Among 12 crystals of space group C2/m, one with a volume per atom of 12.062 Å³ (tolerance 0.500 Å³) is sought. Each candidate is calculated in turn with PET-OMat-S in UPET 0.3.1.

Each candidate's mean atomic mass is known beforehand and given below.

```
candidate     mean atomic mass (u)
Mg3Te2S                      60.03
AgHgPd2                     130.32
YScAlN3                      33.81
Al3Ag                        47.20
YSc8AlGa2N12                 32.63
MgMnO2                       27.81
NbWMo2                      117.16
CrPdO2                       47.60
Pb2BiAsS6                    89.07
TaAg5                       120.05
Ba2LaSbO6                    63.13
CsLiAu2S2                    99.65
```

Guide: for crystals of space group C2/m, earlier results show a larger volume per atom mostly where the mean atomic mass is higher.

The first run, for TaAg5, gives 17.684 Å³. To come down, the search turns to a lower mean atomic mass: Pb2BiAsS6 (mean atomic mass 89.07 u) yields 25.046 Å³. The rule of thumb fails for Pb2BiAsS6: its result is further from the target. Mean atomic mass does not settle it, so the search continues. To come down, the search turns to a lower mean atomic mass: MgMnO2 (mean atomic mass 27.81 u) yields 10.561 Å³. The last two results, joined by a straight line, point to a mean atomic mass near 34.16 u. YScAlN3, at 33.81 u, comes nearest and gives 11.647 Å³. This matches 12.062 Å³ within the tolerance, so this crystal is the one looked for.